**Finding the biaxial strain in the (001) plane that gives NaCl (rock salt) a chosen band gap**

At which biaxial strain in the (001) plane does the band gap of NaCl (rock salt) reach 5.914 eV, within 0.010 eV? We answer this with r2SCAN calculations in GPAW 26.7.0. Our calculations admit no settings other than -1.5, -0.75, 0, +0.75 and +1.5 %.

We start the search at 0 %, which gives 6.000 eV. We are above the target but cannot yet tell which way to move, so we calculate at -1.5 % as well. This gives 6.098 eV. The last two runs, joined by a straight line, point to roughly +1.32 %. We choose +1.5 %, the nearest available setting, and find 5.892 eV. Since the target falls between the values at 0 % and +1.5 %, the next run goes to +0.75 %, which lies between them. We obtain 5.946 eV. The target 5.914 eV falls between the results for +0.75 % and +1.5 %, which neighbour each other among the settings. Since neither result lies within the tolerance, the search ends with +1.5 % as the closest setting, at 5.892 eV. A straight line between the two results reaches the target near +1.19 %.